This search looks for the biaxial strain in the (001) plane at which AlGa3P4 (Amm2) reaches a mean nearest-neighbour distance of 2.396 Å, within 0.001 Å. I ran the calculations with PET-OMat-S in UPET. I can only run calculations at the following settings: -1.5, -0.75, 0, +0.75 and +1.5 %.

I started at 0 % and obtained 2.383 Å.

The value so far is too low. Since stretching a crystal usually moves its atoms apart, I moved to +0.75 %, which gave 2.389 Å.

The linear estimate from the two latest runs is +1.63 %. Taking the nearest setting, +1.5 %, I obtained 2.396 Å.

The result lies within the tolerance of the target, so no further runs are needed.

The table below lists all runs described above in the order in which I made them.

```
strain (%)  mean nearest-neighbour distance (Å)
0                                         2.383
0.75                                      2.389
1.5                                       2.396
```